Calculations with PBE in CP2K search 12 crystals that contain gallium for a minimum direct gap of 0.7 eV, within 0.1 eV, one candidate at a time. The crystal structures rest on a relaxation with PBEsol, carried out before the present calculations. The known mean atomic mass of the candidates is collected in the following table.

| candidate | structure | mean atomic mass (u) |
|---|---|---|
| YGa3N4 | Amm2 | 44 |
| BaZrGa2O6 | R32 | 46 |
| ScAlGa2N4 | P-42m | 33 |
| YGaO3 | C2/m | 41 |
| YGa3In2N6 | P3m1 | 51 |
| GaBP2 | P-4m2 | 36 |
| AlGaO3 | R-3 | 29 |
| GaIn6P7 | R3m | 70 |
| AlGa4InP6 | Cm | 51 |
| Sr2GaSbO6 | I4/m | 46 |
| GaInN2 | P3m1 | 53 |
| Al2GaInN4 | P4/mmm | 37 |

The search draws on a trend among crystals that contain gallium: in earlier results, those with a higher mean atomic mass mostly show a smaller minimum direct gap.

1. The first candidate is Al2GaInN4, and its minimum direct gap is 2.3 eV.
2. Since the value is too high, the search moves to YGa3In2N6, whose mean atomic mass is higher at 51 u. Its result is 0.6 eV.

This matches the target of 0.7 eV, and the search stops after two runs.